For CeIr5 (P6/mmm), the pressure is changed until the density of states near the Fermi level is 1.106 states/eV per atom, within 0.005 states/eV per atom. All runs are done with r2SCAN in VASP. Only the values 0, 5, 10, 15 and 20 GPa can be sampled in the calculations.

A first run at 5 GPa yields 1.122 states/eV per atom.

The result is above the target. A single run cannot show the direction, so the next run is at 10 GPa. It gives 1.096 states/eV per atom. The search stops here with no result within the tolerance. The neighbouring settings 5 GPa and 10 GPa bracket the target of 1.106 states/eV per atom. The closer one is 10 GPa, at 1.096 states/eV per atom. A linear estimate between them puts the target at about 8.1 GPa.